Which of 12 crystals that contain indium has a band gap of 2.034 eV, within 0.080 eV? The band gap is calculated with r2SCAN in VASP 6.6.1, one candidate at a time. The calculations used structures previously relaxed with PBEsol.

The mean atomic mass of each candidate is already known and is listed below.

```
candidate            mean atomic mass (u)
In3AsP2 (Cc)                           80
ScAlGaInN4 (Imma)                      39
InTlBi2 (P4/mmm)                      184
In2AsP (I-42d)                         84
In4NiAg6Au (Cm)                       114
ZnIn2S4 (spinel)                       60
YSc3Al3In2N9 (P31m)                    37
InAgPt2 (P4/mmm)                      153
Sc5In3N8 (Cmm2)                        43
AlGa3In2Sb6 (C222)                    100
CaIn2 (P6_3/mmc)                       90
GaInAsP (R3m)                          73
```

In earlier results for crystals that contain indium, the band gap is mostly smaller when the mean atomic mass is higher. This relation is used to select the next candidate.

The first candidate is InAgPt2, with a calculated band gap of 0.000 eV. The result is too low. The next candidate, ZnIn2S4, has a lower mean atomic mass (60 u) and gives 1.997 eV. This lies inside the tolerance, which identifies this crystal as the one sought.